# The ionisation energy across films with (11-20) faces and the search for a chosen value

The question addressed here is which of 10 films with (11-20) faces has an ionisation energy of 6.20 eV, within 0.06 eV. The ionisation energy is calculated with PBE+D3(BJ) in SIESTA for one candidate at a time. Before these calculations were carried out, the crystal structures had been relaxed with a different method, PBEsol. Earlier calculations have already provided the band gap for every candidate, and these values are collected below.

| candidate | crystal structure | film | band gap (eV) |
|---|---|---|---|
| Cd2AsBr(11-20) | P3m1 | 6.7 Å | 1.3 |
| Mg3ZnSe4(11-20) | R-3m | 3.8 Å | 3.0 |
| LiAlO2(11-20) | R-3m | 8.4 Å | 3.6 |
| Be2CdHgS4(11-20) | P3m1 | 3.7 Å | 2.7 |
| CdHg4Te4Se(11-20) | R3m | 9.1 Å | 1.1 |
| Al5Sb4As(11-20) | R3m | 4.3 Å | 1.5 |
| Al2GaSb3(11-20) | – | 9 Å, Sb at the surface | 0.7 |
| GaN(11-20) | R-3m | 6.3 Å | 0.7 |
| Ga2InP3(11-20) | P3m1 | 7.9 Å | 1.3 |
| GaAlAs2(11-20) | P3m1 | 12.0 Å | 1.2 |

Earlier results for films with (11-20) faces show that those with a larger band gap mostly have a higher ionisation energy, and this trend guides the choice of candidates.

The first crystal calculated is CdHg4Te4Se(11-20), which gives 4.97 eV. The result is too low, so a candidate with a larger band gap is needed, and Mg3ZnSe4(11-20), at 3.0 eV, gives 6.23 eV. It follows that this is the crystal being looked for, found after two runs.